The question is at which biaxial strain in the (10-10) plane the density of BN (wurtzite) reaches 3.377 g/cm³, within 0.009 g/cm³. I answered it with PBEsol calculations in VASP 6.6.1. We can only run at -1, 0, +1 and +2 %, which means the closest match among those is the best we can report.

At 0 %, the first calculation comes out at 3.501 g/cm³.

The current value is too high, and stretching a crystal usually lowers its density. That makes +1 % the sensible next step. It gave 3.439 g/cm³.

Drawing a straight line through the last two results puts the target at roughly +2.0 %. The closest available setting, +2 %, gives 3.379 g/cm³.

This one is inside the tolerance, which ends the search.